The question was at which thickness of a film with (100) faces the ionisation energy of TiO2 (P4_2/mnm) reached 7.595 eV, within 0.020 eV. It was answered with PBE calculations in Quantum ESPRESSO. Runs were available for 4.6, 7, 9.3 and 11.6 Å, and only for these.

The run at 7 Å came first and yielded 7.752 eV. A second run was made at 11.6 Å, because the value was too high and one run did not show the direction. This run gave 7.608 eV. This was within the tolerance, and the search ended after two runs.